Using VASP 6.6.1 with PBE+D3(BJ), a series of runs is made to locate the thickness of a film with (0001) faces at which the work function of Li3Al2 (R-3m) matches 4.179 eV to within 0.003 eV. Each structure had already been relaxed with PBE, and these calculations were performed on the resulting geometries. Calculations can be run only at the following settings: 4.7, 9.4, 14.1 and 18.8 Å.

The search begins at 9.4 Å, where the value is 4.170 eV. Since the result falls short of the target and one run alone cannot indicate the direction, a second run at 18.8 Å is made. This gives 4.226 eV. Since the target falls between the values at 9.4 Å and 18.8 Å, a run at 14.1 Å, which sits between them, comes next. This gives 4.178 eV. This is within tolerance of the target, so the search ends here.